### Mean nearest-neighbour distance of Al2GaInN4 (I-4) as a function of thickness of a film with (100) faces

The target is a mean nearest-neighbour distance of 1.884 Å for Al2GaInN4 (I-4), within 0.003 Å. To find the thickness of a film with (100) faces that gives it, runs with PBE in Quantum ESPRESSO were made. Only the following settings are available for the runs: 4.6, 6.9, 9.2 and 11.5 Å.

Starting at 4.6 Å, the calculation yields 1.836 Å. Because the opening run already used the outermost setting and came out too low, the search could move in one direction only. The next run used 9.2 Å, with the result 1.885 Å. The target is reached at 9.2 Å, with 1.885 Å.